Choosing the biaxial strain in the (110) plane that gives Ba3TiO5 (I4/mcm) a target strain normal to the plane

The task in this exercise is to find the biaxial strain in the (110) plane that brings the strain normal to the plane of Ba3TiO5 (I4/mcm) to −0.405 %, to within 0.090 %, using PBE as implemented in VASP 6.6.1. Calculations are available only at the following settings: -1, -0.5, +0.5 and +1 %.

At +1 %, the first result is −0.879 %. Physics tells us that a crystal that is stretched in a plane usually gets thinner across it. With the current value too low, the search moves to −0.5 %, which gives 0.455 %. The linear estimate from the last two runs is about +0.47 %. Taking the nearest setting, +0.5 %, we find −0.445 %. Since this result is within the tolerance of the target, no further run is needed.